Using GPAW with HSE06@PBE, several runs were made to find the biaxial strain in the (10-10) plane at which Y2O3 (P-3m1) has a minimum direct gap of 6.46 eV, allowing a difference of 0.01 eV. The crystal structures used here had been relaxed beforehand with a different method, PBEsol. Only a fixed set of settings is available for the runs, namely -2, -1, 0, +1 and +2 %.

At +1 %, the first calculation gives 6.28 eV. So far the value is too low, and one run cannot tell which way to go. The second run, at 0 %, gives 6.36 eV.

Following a straight line through the last two points, the target should be reached at about -1.2 %. At -1 %, the closest setting available, the result is 6.43 eV. This moved in the right direction, but not by enough. A run further on, at -2 %, gives 6.47 eV. The result is within the tolerance, so the search is complete after four runs.